### A target elastic constant C13 among crystals of space group P4/mmm

We searched 13 crystals of space group P4/mmm for an elastic constant C13 of 216.72 GPa within 8.00 GPa, calculating one candidate at a time with MACE-MPA-0 in MACE. Earlier calculations give the formation energy of each candidate:

```
candidate   formation energy (eV/atom)
TaWC2                          −0.1986
RbHf2GaO6                      −2.8082
RbLaRu2O6                      −1.8104
TiNbCo6                        −0.2112
MnFe2Co9                        0.0236
CaLi4Se2I2                     −1.3452
Al2Os6C                         0.2564
ZnCuO2                         −0.9843
NaEuGa6                        −0.2039
GaRh5P                         −0.4127
Mg4PbBi2P2                     −0.2046
CrMoC2                          0.1745
Ba2AlSbO6                      −2.5181
```

The choice is guided by earlier results for crystals of space group P4/mmm: where the formation energy is higher, the elastic constant C13 is mostly higher.

1. Starting with Ba2AlSbO6, the elastic constant C13 comes out as 92.65 GPa.
2. Too low. Next is ZnCuO2, with the higher formation energy of −0.9843 eV/atom, giving 169.31 GPa.
3. By a straight line through the last two results, the target lies at a formation energy of about −0.0357 eV/atom. The closest remaining crystal, MnFe2Co9 (0.0236 eV/atom), gives 131.89 GPa.
4. MnFe2Co9 took the value further from the target despite its formation energy, so the rule of thumb has limits here. We continue. Since the value is too low, we pick Al2Os6C with its higher formation energy (0.2564 eV/atom) and obtain 259.12 GPa.
5. The last two results, joined by a straight line, suggest a formation energy of roughly 0.1788 eV/atom. The remaining candidate nearest to it, CrMoC2 at 0.1745 eV/atom, yields 215.11 GPa.

The target, 216.72 GPa, is met within tolerance, so the search ends with this crystal after five runs.